**Finding the pressure that gives HfMoCN (P-6) the wanted mean nearest-neighbour distance**

Using PBEsol in VASP, we look for the pressure at which the mean nearest-neighbour distance of HfMoCN (P-6) equals 2.086 Å to within 0.002 Å. Keep in mind that calculations are available only at 0, 4, 8 and 12 GPa, so the answer has to be one of these settings.

At 0 GPa, the first calculation yields 2.091 Å.

So far the result is too high. Recall that pressure usually brings the atoms closer together. Following that, we try 8 GPa next and obtain 2.076 Å.

A straight line through the last two runs reaches the target at about 2.7 GPa. The nearest available setting is 4 GPa, which gives 2.083 Å.

Neither 0 GPa nor 4 GPa gives a result within the tolerance, although the target of 2.086 Å lies between them and they are adjacent settings. The closest result is the one for 4 GPa, namely 2.083 Å. A straight-line estimate between the two places the target at about 2.5 GPa.